Finding the biaxial strain in the (0001) plane that gives WMoSeS3 (P3m1) the electronic permittivity we want

To find the biaxial strain in the (0001) plane at which the electronic permittivity of WMoSeS3 (P3m1) comes to 12.891 (within 0.020), I did a series of PBE+D3(BJ) calculations with the unnamed code. Only -1, 0, +1 and +2 % are available as settings for these runs.

I started at +1 %, which gave 12.730. It came out too low. To find out which way to go, I ran -1 % as well and got 12.568.

That went the wrong way, so I tried +2 %, on the other side. It gave 12.883. That was close enough, so the search ended after three runs.

In case it helps, the table below has each of these runs, in the order they were made.

| strain (%) | electronic relative permittivity |
|---|---|
| 1 | 12.730 |
| -1 | 12.568 |
| 2 | 12.883 |